Our aim was to locate the pressure at which H11C19 (P2_1/c) has a band gap of 2.12 eV, allowing a deviation of 0.01 eV, and we did this through a series of DD-r2SCANH calculations in the unnamed plane-wave code. All calculations start from structures that had previously been relaxed with r2SCAN+D3(BJ). The calculations could only be carried out at 0, 0.5, 1 and 2 GPa, so the answer has to be read from these settings.

At 0 GPa, the first calculation returned 2.37 eV. After the first run, made at an extreme of the range, came out too high, the direction of the search was fixed, and the following run at 1 GPa produced 2.22 eV. Drawing a straight line through the two most recent results puts the target near 1.67 GPa. We therefore chose 2 GPa, which is as close as the settings allow, and found 2.12 eV. That is close enough to the target of 2.12 eV, and no further runs were needed.

To close this part of the report, the table below sets out each run in the order in which it was made.

```
pressure (GPa)  band gap (eV)
0                        2.37
1                        2.22
2                        2.12
```